The question is at which biaxial strain in the (001) plane the volume per atom of Co3Ag (Pmmm) comes to 11.86 Å³, within 0.03 Å³. The runs use PBEsol in VASP 6.6.1. Runs are possible only at -3, -1.5, 0, +1.5 and +3 %.

The first run, at 0 %, gives 12.06 Å³. Result so far: too high. From physics, stretching a crystal usually gives it more volume. The search therefore continues with −1.5 %, which gives 11.95 Å³.

The last two runs define a straight line. It meets the target near −2.7 %. The closest setting is −3 %, which gives 11.86 Å³. This is close enough. The search stops.